Which biaxial strain in the (0001) plane gives Li2ZrN2 (P-3m1) a minimum direct gap of 2.80 eV, within 0.01 eV? Calculations with r2SCAN in VASP 6.6.1 settle this. We pick the answer from -1.6, -0.8, 0, +0.8 and +1.6 %, because those are the only settings we can run.

We start at −1.6 % and get 2.65 eV. We begin at the edge of the range and get a value that is too low. This leaves one direction open, so we continue with 0 % and obtain 2.79 eV. This lies within the tolerance, so the search stops here after two runs.